Dependence of the strain normal to the plane of AlGaO3 (R32) on biaxial strain in the (0001) plane

Target: strain normal to the plane of AlGaO3 (R32) equal to −1.3 % ± 0.1 %, varying the biaxial strain in the (0001) plane. Method: MACE-MPA-0, run in MACE 0.3.16. Calculations are available only at the following settings: -2, -1, +1 and +2 %.

At +1 % the calculation yields −0.7 %.

The current result is too high, and a crystal that is stretched in a plane usually gets thinner across it. The search therefore moves to +2 %. Result: −1.3 %. The result lies within the tolerance, so the search ends here.